### Which of the crystals with the rock-salt structure has the wanted bulk modulus

Among 8 crystals with the rock-salt structure, we search for a bulk modulus of 45.3 GPa, with a tolerance of 4.0 GPa. The bulk modulus is calculated for one candidate after another, with AFQMC in the unnamed plane-wave code. Earlier calculations give the mean nearest-neighbour distance for each candidate. They are listed in the table below.

| candidate | mean nearest-neighbour distance (Å) |
|---|---|
| MgSe | 2.725 |
| CdS | 2.709 |
| MgO | 2.105 |
| MgTe | 2.962 |
| PbTe | 3.229 |
| BeO | 1.812 |
| MgS | 2.593 |
| PbS | 2.958 |

Among crystals with the rock-salt structure, a larger mean nearest-neighbour distance mostly goes with a lower bulk modulus. This is known from earlier results. It guided my choice.

First we calculate CdS. It gives 96.8 GPa. The result is above the target. The next candidate should have a larger mean nearest-neighbour distance. We choose MgTe, at 2.962 Å. It gives 52.8 GPa. This is too high. So we pick a crystal with a larger mean nearest-neighbour distance: PbTe, with 3.229 Å. It gives 45.4 GPa. This is within the tolerance. So this crystal is the one, found after three runs.